PBE calculations in CP2K, one candidate at a time, seek a density of states near the Fermi level of 0.472 states/eV per atom (within 0.010 states/eV per atom) among 13 films with (001) faces that contain silicon. For each candidate, the mean nearest-neighbour distance from earlier calculations is as follows.

```
candidate           crystal structure                     film  mean nearest-neighbour distance (Å)
TiSi2(001)                          –   7 Å, Si at the surface                               2.4689
ZrSi(001)                        Cmcm                   17.0 Å                               2.5850
PtSi(001)                        Pnma                   12.0 Å                               2.4227
Ba3Sr2Si5(001)                      –  10 Å, Sr at the surface                               2.8700
WSiGe(001)                       Cmcm                   11.5 Å                               2.5688
CaSi(001)                        Cmcm                    3.9 Å                               2.6810
CoNi2IrSi2Ge2(001)                  –   9 Å, Ir at the surface                               2.3473
WSiAs(001)                          –   8 Å, As at the surface                               2.6423
CoNi2PtSi4(001)                P2_1/m                    7.7 Å                               2.3252
TaW2Si2Ge(001)                      –  12 Å, Ta at the surface                               2.6325
Ta3Si3GeSn2(001)                    –  13 Å, Sn at the surface                               2.6526
TiSiSn(001)                         –   7 Å, Sn at the surface                               2.5942
Ni4PdSi5(001)                       –  11 Å, Pd at the surface                               2.3636
```

In earlier results for films with (001) faces that contain silicon, the density of states near the Fermi level is mostly higher where the mean nearest-neighbour distance is larger. Candidates are chosen accordingly.

1. The search starts with PtSi(001), whose density of states near the Fermi level comes out as 0.317 states/eV per atom.
2. Too low. Next is WSiGe(001), whose mean nearest-neighbour distance is larger at 2.5688 Å, giving 0.624 states/eV per atom.
3. A straight line through the last two results puts the target at a mean nearest-neighbour distance of about 2.4965 Å. Of those left, TiSi2(001) comes nearest (2.4689 Å) and gives 0.467 states/eV per atom.

With the result inside the tolerance of the target, this crystal is the one sought. The search took three runs.